## A target mean nearest-neighbour distance among crystals of space group Imm2

The question here is which of 11 crystals of space group Imm2 has a mean nearest-neighbour distance of 1.9613 Å, within 0.0200 Å. The mean nearest-neighbour distance is calculated with PBEsol in the unnamed plane-wave code, one candidate at a time.

The mean atomic mass of each candidate is already known and is listed below.

```
candidate  mean atomic mass (u)
LaSc3InN5                 45.86
SrHfGa2O6                 50.16
AlGa2AsN2                 44.89
La3Sc                    115.42
MgZn4O5                   36.58
AlIn2As3                  80.23
ZrTiMoN3                  46.18
GaIn2P3                   65.38
GaIn2As3                  87.35
GaIn2N3                   56.90
MnCoSn2                   87.82
```

For crystals of space group Imm2, earlier results suggest that a higher mean atomic mass usually comes with a larger mean nearest-neighbour distance, and the search follows this.

For the first candidate, AlIn2As3, the mean nearest-neighbour distance comes out as 2.5141 Å. The result lies above the target, so the search moves to a lower mean atomic mass. SrHfGa2O6, at 50.16 u, gives 1.9994 Å. Drawing a straight line through the last two results, we expect the target near a mean atomic mass of 47.93 u. ZrTiMoN3, with 46.18 u, is the nearest remaining candidate and gives 2.1297 Å. The result for ZrTiMoN3 moved away from the target, against the rule of thumb, so the mean atomic mass is not all that counts. The search continues. Since the result exceeds the target, the next choice is MgZn4O5, whose mean atomic mass of 36.58 u is lower. It yields 1.9673 Å. This crystal meets the target of 1.9613 Å, and the search stops after four runs.